## Exercise: screening crystals that contain silicon for a chosen formation energy

Using SevenNet-l3i5 in SevenNet 0.13.0, I calculate the formation energy of 11 crystals that contain silicon one by one until one comes to -1.67 eV/atom, within 0.10 eV/atom.

I list the known mean atomic mass for each candidate here.

```json
[
  {"candidate": "W3Si5Ge (Cm)", "mean atomic mass (u)": 85.0},
  {"candidate": "ZrSiO4 (P-3m1)", "mean atomic mass (u)": 30.6},
  {"candidate": "PtSi (zinc blende)", "mean atomic mass (u)": 111.6},
  {"candidate": "VWSi3Ge (P4mm)", "mean atomic mass (u)": 65.3},
  {"candidate": "CoPt2Si6 (Immm)", "mean atomic mass (u)": 68.6},
  {"candidate": "V6NiSi (Pm-3)", "mean atomic mass (u)": 49.1},
  {"candidate": "Si2N2O (Cmc2_1)", "mean atomic mass (u)": 20.0},
  {"candidate": "SiGe3Sn4 (Cm)", "mean atomic mass (u)": 90.1},
  {"candidate": "CoNiPd2Si4 (P4mm)", "mean atomic mass (u)": 55.4},
  {"candidate": "Hf2SiSnO8 (Pmmm)", "mean atomic mass (u)": 52.6},
  {"candidate": "Ti7NiSi8 (Pm)", "mean atomic mass (u)": 38.7}
]
```

Among crystals that contain silicon, earlier results show that a higher mean atomic mass mostly comes with a higher formation energy. So I use the mean atomic mass to decide which candidate to try.

Starting with CoPt2Si6, I find -0.47 eV/atom.

The result is above the target. I therefore choose Ti7NiSi8, with a lower mean atomic mass of 38.7 u, and get -0.70 eV/atom.

This is too high, so I take a crystal with a lower mean atomic mass next: Si2N2O, whose mean atomic mass is 20.0 u. It gives -1.67 eV/atom.

This is the crystal I was looking for, so the search ends after three runs.